The aim is to find the biaxial strain in the (110) plane at which the mean nearest-neighbour distance of NaNbO3 (P4/mbm) reaches 2.121 Å, within 0.002 Å. Calculations with PBE in VASP are used to answer this. At settings other than -1, 0, +1 and +2 %, no runs could be done.

A first run at 0 % results in 2.102 Å. Up to this point the value was too low. It is known that stretching a crystal usually moves its atoms apart, so the search moved to +2 % and obtained 2.126 Å.

Between 0 % and +2 % the result passes the target, and a run at +1 % within this range gives 2.114 Å. Settings +1 % and +2 % are neighbours, and their results bracket 2.121 Å. Since neither result falls within the tolerance, no setting was found. The closest result, 2.126 Å, belongs to +2 %. A linear estimate places the target at about +1.6 %.